### Searching crystals of space group Cm that contain carbon for a target mean nearest-neighbour distance

We search 13 crystals of space group Cm that contain carbon for a mean nearest-neighbour distance of 1.91 Å within 0.02 Å, running PBEsol in Quantum ESPRESSO 7.5 for one candidate after another.

Known values of the mean atomic mass for the candidates:

| candidate | mean atomic mass (u) |
|---|---|
| Nb3VC2N2 | 48 |
| TiTa2NbC4 | 69 |
| GeSiC2 | 31 |
| HfTi5C3N3 | 41 |
| HfTa2Nb2C5 | 79 |
| VW2CN2 | 76 |
| Zr2Hf4CS5 | 89 |
| Ta3NbC5 | 77 |
| Ta2W3CN4 | 98 |
| SnC7 | 25 |
| Zr2Hf4P5C | 89 |
| Ta3Nb3CN5 | 75 |
| TiCrCN | 31 |

Previous results for crystals of space group Cm that contain carbon show mean atomic mass and mean nearest-neighbour distance rising together in most cases, with a higher mean atomic mass usually paired with a larger mean nearest-neighbour distance. This guides the selection. First, Ta3Nb3CN5 is calculated, giving a mean nearest-neighbour distance of 2.18 Å. That is too high, so a crystal with a lower mean atomic mass comes next: Nb3VC2N2, with a mean atomic mass of 48 u. It gives 2.14 Å. Since the value is too high, we choose SnC7, whose mean atomic mass is lower at 25 u. The result is 1.53 Å. A straight line through the last two results puts the target at a mean atomic mass of about 39 u. Of the remaining candidates, HfTi5C3N3 comes nearest (41 u) and gives 2.11 Å. Above the target, so the search turns to a lower mean atomic mass. GeSiC2, at 31 u, yields 1.90 Å. This is the crystal the search was looking for.